# Which of the crystals of four elements has the band gap we want

The question is which of 12 crystals of four elements has a band gap of 3.7 eV, within 0.2 eV. I calculated the band gap for one candidate at a time, with r2SCANh in VASP. The structures were not relaxed with the method used here. That step was done with PBEsol.

Each candidate's mean atomic mass is already available. I list them below.

```
candidate   structure  mean atomic mass (u)
K4AgAuP2           Cm                  65.4
BaSrTi2O6        Amm2                  41.7
Zn3HgSe2S2       Amm2                  77.3
Mg3Zn4CdO8         Pm                  35.9
Cd2Hg2SeS3       P3m1                 100.1
Ti2ZnNiO6          R3                  31.6
ZrSnPb2Se6         Cm                 109.8
Sr2HfTiO6        P4/m                  49.8
ZrHfSi2O8       I-4m2                  37.8
Y3Al2InN6        P31m                  43.3
Sr2HfPbO6        P4/m                  65.7
ScAl2GaO6          Cm                  26.5
```

The choice was guided by earlier results for crystals of four elements. In those, a higher mean atomic mass mostly came with a smaller band gap.

1. I started with Y3Al2InN6, which gives 2.3 eV.
2. The result is below the target. I moved to a crystal with a lower mean atomic mass, ScAl2GaO6 with 26.5 u. It comes out at 5.4 eV.
3. Joining the last two results with a straight line, the target falls at a mean atomic mass of about 35.7 u. Of the remaining crystals, Mg3Zn4CdO8 is closest, at 35.9 u. It gives 2.2 eV.
4. From the last two runs, a linear estimate gives a mean atomic mass of roughly 31.5 u. Ti2ZnNiO6 has 31.6 u, the nearest of those left. The result is 3.8 eV.

So this is the crystal that meets 3.7 eV.